The aim is to find the biaxial strain in the (001) plane at which the mean nearest-neighbour distance of Al5As4P (I-4) comes to 2.381 Å, within 0.002 Å, using PET-OMat-S+D3(BJ) calculations in UPET. Calculations can be carried out only at the following settings: -4.5, -3, -1.5 and 0 %.

The first run, at 0 %, gives 2.410 Å.

It is known that stretching a crystal usually moves its atoms apart. With the current value too high, the search moves to -3 %, and the run returns 2.386 Å.

This moved toward the target without reaching it, so -4.5 % is tried next and gives 2.374 Å.

The search ends without a match. Settings -4.5 % and -3 % are neighbours, and their results bracket the target of 2.381 Å, yet both fall outside the tolerance. Of the two, -3 % comes closest at 2.386 Å. Linear interpolation places the target at about -3.6 %.

The table below gives every run from this study in the order it was carried out.

\begin{tabular}{lr}
\hline
strain (\%) & mean nearest-neighbour distance (Å) \\
\hline
0 & 2.410 \\
-3 & 2.386 \\
-4.5 & 2.374 \\
\hline
\end{tabular}